## Thickness of a film with (10-11) faces as a means to set the surface energy of MgB2 (P6/mmm)

This section finds the thickness of a film with (10-11) faces at which MgB2 (P6/mmm) has a surface energy of 1.917 J/m², within 0.006 J/m². The runs use r2SCAN in the unnamed plane-wave code. Runs are available only at 6.3, 8.5, 10.6 and 12.7 Å.

The first setting is 8.5 Å. It gives 1.935 J/m². The value is too high. The direction is not yet known. A second run at 6.3 Å gives 2.036 J/m². The value moved away from the target. So the next run is at 12.7 Å, on the other side. It gives 1.900 J/m². Between 8.5 Å and 12.7 Å, the value passes the target. So 10.6 Å is tried next. It gives 1.914 J/m². This lies close enough to the target of 1.917 J/m². The search stops after four runs.